In this example we search 11 crystals of space group P3m1 for one with a Young's modulus of 222.69 GPa, within 8.00 GPa. Each candidate's Young's modulus is calculated in turn with SevenNet-0 in SevenNet.

The table below lists the volume per atom of each candidate, taken from earlier calculations.

```
candidate    volume per atom (Å³)
Zr4Hf2CN5                  12.241
YBiO3                      14.861
ZnCd3Te2Se2                31.329
MgZnO2                     12.310
LiNbS2                     16.235
AlInAsP                    24.809
Al2Ga4SbN5                 13.836
CuAgCl2                    23.018
Ti2CoNi2Si4                13.816
Sn2PbTe2Se                 32.022
GaB3Sb2As2                 18.046
```

Among crystals of space group P3m1, a larger volume per atom has mostly gone with a lower Young's modulus in earlier results, and this helps us decide what to try next. First, Ti2CoNi2Si4: the calculation gives 43.62 GPa. Too low. Following the rule of thumb, we move to a smaller volume per atom and try Zr4Hf2CN5 (12.241 Å³), which gives 279.68 GPa. Using a linear estimate from the last two results, the target should lie at a volume per atom of about 12.621 Å³. The nearest candidate left is MgZnO2, at 12.310 Å³, which gives 118.10 GPa. It is worth pausing to see why we stop here. The guiding rule, together with what we have calculated, tells us that volume per atom ought to lie between 12.241 Å³ and 12.310 Å³. When we check the remaining candidates, none of them does. The best result we obtained was for Zr4Hf2CN5, at 279.68 GPa, after three runs in all.